## Finding the biaxial strain in the (001) plane at which CsW2O6 (Fd-3m) reaches a given volume per atom

The task is to determine at which biaxial strain in the (001) plane the volume per atom of CsW2O6 (Fd-3m) comes to 15.73 Å³ within 0.04 Å³. Each run is a PET-OMat-S calculation in UPET 0.3.1. In this exercise the calculations can be carried out only at the settings -2, -1, 0, +1 and +2 %, so the answer must be chosen from among these values.

Our first run is made at 0 %, and it gives 16.15 Å³. At this stage the value is too high. It is known that stretching a crystal usually gives it more volume, and so the setting -2 % should bring the value closer to the target. The run gives 15.71 Å³. That is close enough to 15.73 Å³ to meet the tolerance, and the search is therefore finished.